## CsCl (CsCl type): adjusting thickness of a film with (110) faces to reach a chosen minimum direct gap

We determine the thickness of a film with (110) faces for which the minimum direct gap of CsCl (CsCl type) equals 4.47 eV within 0.01 eV, and we do so by running PBEsol calculations in VASP 6.6.1. Our runs are limited to the settings 8.6, 11.5, 14.4 and 17.3 Å.

We start at 8.6 Å and obtain 4.37 eV. I start at one end of the range, and the result falls short. This leaves settings on one side only. With 14.4 Å, the value becomes 4.49 eV. Since the results at 8.6 Å and 14.4 Å bracket the target, we choose 11.5 Å, which lies between them, and obtain 4.47 eV. Since the value is within the tolerance, the search ends.